Which of these 11 crystals of four elements has a band gap of 2.42 eV, to within 0.20 eV? We work through them one at a time with PBE+D3(BJ) in VASP.

The table below lists the volume per atom of each candidate, taken from earlier calculations.

| candidate | volume per atom (Å³) |
|---|---|
| WBrCl3O (P1) | 24.5 |
| AlTlTeO2 (R3m) | 16.8 |
| H7C2SN (Cc) | 9.4 |
| LaRuAsO (P4/nmm) | 17.7 |
| ZnGaSiH (P3m1) | 15.3 |
| BH12C3N (R3m) | 7.8 |
| HgC2S2N2 (C2/m) | 19.7 |
| InMoSbO6 (P2_12_12) | 14.0 |
| Cs2AgBiBr6 (Fm-3m) | 36.1 |
| AgH8O4F (P1) | 11.7 |
| BH8C2N (P-1) | 7.9 |

Earlier results tell us that for crystals of four elements, the band gap is mostly smaller when the volume per atom is larger. That guides the choice here.

First up is WBrCl3O, with a result of 1.60 eV.

Below target, so we go to HgC2S2N2, whose volume per atom is smaller at 19.7 Å³. Result: 2.20 eV.

The linear estimate says a volume per atom of about 17.9 Å³. We pick LaRuAsO, whose volume per atom of 17.7 Å³ is the closest available, and obtain 0.00 eV.

With LaRuAsO we went further from the target instead of closer. The volume per atom clearly does not decide everything, but we continue. To bring the value up we choose a smaller volume per atom: BH8C2N has 7.9 Å³ and gives 5.39 eV.

A straight line through the last two results puts the target at a volume per atom of about 13.3 Å³. Of the candidates left, InMoSbO6 comes nearest (14.0 Å³), and it gives 2.43 eV.

That meets the target of 2.42 eV within the tolerance, and the search stops here.